# Picking one crystal from crystals that contain magnesium by its band gap

Goal: find which of 11 crystals that contain magnesium has a band gap of 1.59 eV, within 0.30 eV. The band gap is calculated for one candidate at a time with QSGW in VASP. These calculations use structures previously relaxed with r2SCAN. For guidance, the known mean atomic mass of all candidates:

<table>
<tr><th>candidate</th><th>structure</th><th>mean atomic mass (u)</th></tr>
<tr><td>Mg2SeS</td><td>P-4m2</td><td>39.91</td></tr>
<tr><td>MgO</td><td>rock salt</td><td>20.15</td></tr>
<tr><td>MgAl2O4</td><td>spinel</td><td>20.32</td></tr>
<tr><td>MgMoN2</td><td>P6_3/mmc</td><td>37.07</td></tr>
<tr><td>Mg2TaAlO6</td><td>Fm-3m</td><td>35.25</td></tr>
<tr><td>MgTe</td><td>wurtzite</td><td>75.95</td></tr>
<tr><td>Mg2AlGa3O8</td><td>R-3m</td><td>29.48</td></tr>
<tr><td>Mg2Al3GaO8</td><td>R-3m</td><td>23.38</td></tr>
<tr><td>MgWN2</td><td>P6_3/mmc</td><td>59.04</td></tr>
<tr><td>MgF2</td><td>rutile</td><td>20.77</td></tr>
<tr><td>MgTe</td><td>NiAs type</td><td>75.95</td></tr>
</table>

Guide for the choice: in earlier results for crystals that contain magnesium, mean atomic mass and band gap mostly move in opposite directions, a higher mean atomic mass with a smaller band gap.

A first calculation for MgO gives 8.95 eV. Since the value is too high, MgWN2 is tried next for its higher mean atomic mass of 59.04 u. It gives 1.85 eV. The search ends here, with this crystal as the answer.